### Locating a crystal of required band gap among crystals of space group I-42d

Problem: from 9 crystals of space group I-42d, find a crystal with a band gap of 3.3 eV (tolerance 0.1 eV). The band gap is computed with LDA in SIESTA for one candidate at a time. The crystal structures were relaxed beforehand with PBE.

The search is guided by the mean atomic mass, which is known for all candidates:

```
candidate  mean atomic mass (u)
MgSnAs2                   73.21
ZnBeO2                    26.60
GeSe2                     76.86
GaInN2                    53.14
GaCuSe2                   72.80
SiGe2Sn                   73.01
InAlN2                    42.45
MgSiN2                    20.10
CuBS2                     34.62
```

For crystals of space group I-42d, earlier results suggest that a higher mean atomic mass usually comes with a smaller band gap, so the choice follows that trend. The first candidate is CuBS2. Its band gap comes out as 1.8 eV. The last value is too low. Choosing a lower mean atomic mass leads to MgSiN2, with a mean atomic mass of 20.10 u, which gives 3.3 eV. This matches the target of 3.3 eV within the tolerance. The crystal sought has been found.